This section determines which strain along [001] under uniaxial stress brings the band gap of C (diamond) to 4.59 eV within 0.04 eV, using G0W0@PBE in VASP 6.6.1. The crystal structures used in these calculations had previously been relaxed with PBEsol. Calculations are available only at -3, -2, -1 and 0 %.

The initial run is made at 0 % and gives 5.49 eV. A value that is too high at the extreme setting of the range leaves only one direction open. The search continued with -2 % and obtained 4.91 eV. A linear estimate from the last two runs places the target near -3.1 %. The closest setting that can be used is -3 %, and it yields 4.62 eV. The result is close enough to 4.59 eV to lie within the tolerance, so the search stops here.